At which pressure does the lattice parameter a of CaMgTe2Se8 (I-4) reach 6.20 Å, within 0.01 Å? Calculations with PBEsol in VASP 6.6.1 answer this. The available runs use 0, 2, 4 and 8 GPa, and nothing lies in between.

We start at 8 GPa and obtain 6.12 Å. The current result is too low. Since pressure usually shortens the lattice parameters, the next run moves to 2 GPa, which gives 6.25 Å. Drawing a straight line through the last two results, we expect the target at about 4.3 GPa. The closest setting we can use is 4 GPa, which yields 6.20 Å. This lies within the tolerance, so the search stops after three runs.